Tuning the in-plane stress of In2BiSbTe6 (R3m) by varying the biaxial strain in the (001) plane

I wanted to know at which biaxial strain in the (001) plane the in-plane stress of In2BiSbTe6 (R3m) would come to 1.1 GPa, within 0.1 GPa. This was worked out with PBE+D3(BJ) calculations in VASP. Because runs were possible at -2, -1, +1 and +2 % only, the search was restricted to this set of settings.

A first run was made at +1 %. It gave 0.6 GPa.

At this point the value was too low. From physics, more stretching needs more tensile stress. Following this, +2 % was run next and gave 1.1 GPa. Since this lay within the tolerance, no further runs were needed, and two runs had been made in total.